Our question: at what pressure does the lattice parameter c of Se (P3_221) reach 5.1494 Å, within 0.0010 Å? We answer it with PBE+D3(BJ) calculations in Quantum ESPRESSO 7.5. Keep in mind that we cannot pick any setting we like. Runs exist for 0, 2, 4 and 6 GPa and nothing else.

The first run is at 0 GPa. It gives 5.1318 Å.

We started at the extreme setting. The value was too low. So we can only move in one direction, and 4 GPa comes next. It gives 5.1541 Å.

The runs at 0 GPa and 4 GPa sit on either side of the target. A setting between them is next: 2 GPa. It gives 5.1491 Å.

That meets the tolerance. No further runs are needed.

For the exact target of 5.1494 Å, interpolation between the runs gives about 2.12 GPa.